### Matching a chosen band gap within crystals with the rock-salt structure

One at a time, 10 crystals with the rock-salt structure are calculated with G0W0@PBE in ABINIT until one has a band gap of 5.7 eV, within 0.2 eV. The structures had been relaxed beforehand with PBE. Known in advance for every candidate is its mean atomic mass, given here.

| candidate | mean atomic mass (u) |
|---|---|
| LiI | 67 |
| KBr | 60 |
| SrS | 60 |
| LiCl | 21 |
| NaCl | 29 |
| NaF | 21 |
| SrSe | 83 |
| KCl | 37 |
| BaTe | 132 |
| MgSe | 52 |

Earlier results suggest a rule for crystals with the rock-salt structure. Those with a higher mean atomic mass mostly show a smaller band gap, and the next candidate is picked accordingly.

The first candidate is MgSe, with a band gap of 2.8 eV. That is too low, so next comes a crystal with a lower mean atomic mass: LiCl, at 21 u. It gives 9.0 eV. A straight line through the last two results puts the target at a mean atomic mass of about 38 u. Of those left, KCl comes nearest (37 u) and gives 8.0 eV. The search has come to an end with no match for 5.7 eV. Judging by the results and the rule behind the search, the mean atomic mass ought to be between 37 u and 52 u. None of the untried candidates sits in that band. Of those tried, KCl was nearest, with 8.0 eV.